# Targeting a given maximum zone-centre phonon frequency without LO shift within crystals that contain zirconium

Among 14 crystals that contain zirconium, a crystal with a maximum zone-centre phonon frequency without LO shift of 234 cm⁻¹, within 10 cm⁻¹, was sought. The maximum zone-centre phonon frequency without LO shift was calculated for one candidate at a time with PBE+D3(BJ) in VASP.

For each candidate, the volume per atom is available from earlier calculations and is given in the following table.

```
candidate   structure  volume per atom (Å³)
ZrTiBr2N2        Pmm2                  19.8
ZrHf2S6         P-3m1                  21.6
ZrTiSe2S2        P3m1                  21.1
ZrHfSe3S         P3m1                  23.6
Zr2Se3S          P3m1                  23.7
ZrHf2Se6        P-31m                  24.3
ZrPtS4           P3m1                  20.4
ZrCl4            P2/c                  27.6
ZrNCl            R-3m                  17.2
Zr3Se4S2         C2/m                  23.6
ZrSnS4           P2/m                  22.3
ZrSnSe4          P2/m                  25.2
Zr3HfSe6S2         Pm                  23.7
ZrTiS4          P-3m1                  19.9
```

Earlier results for crystals that contain zirconium show that those with a larger volume per atom mostly have a lower maximum zone-centre phonon frequency without LO shift. This trend guided the choice of candidates. Starting with ZrTiS4, the maximum zone-centre phonon frequency without LO shift comes out as 368 cm⁻¹. Too high. Moving to a larger volume per atom, the next candidate is ZrSnS4 (22.3 Å³), which yields 330 cm⁻¹. This is above the target, so a crystal with a larger volume per atom was chosen next: ZrHf2Se6, whose volume per atom is 24.3 Å³. It gives 231 cm⁻¹. For ZrHf2Se6, the calculated value of 231 cm⁻¹ meets the target, and the search ends after three runs.